Aim of these runs: find the pressure at which the volume per atom of Cs2InAuBr6 (Fm-3m) comes to 33.8 Å³ within 0.1 Å³. Method: PBE, program: GPAW. My calculations are restricted to 0, 0.5, 1 and 2 GPa, so the answer has to come from those runs.

At 0 GPa the first run gives 35.0 Å³. The value so far is too high. Since pressure lowers the volume per atom, I moved to 0.5 GPa, which gives 34.4 Å³. Taking the last two points as a straight line puts the target at roughly 1.00 GPa, so I go to 1 GPa, the nearest setting. It gives 33.8 Å³. Close enough to 33.8 Å³. I stop the search after three runs.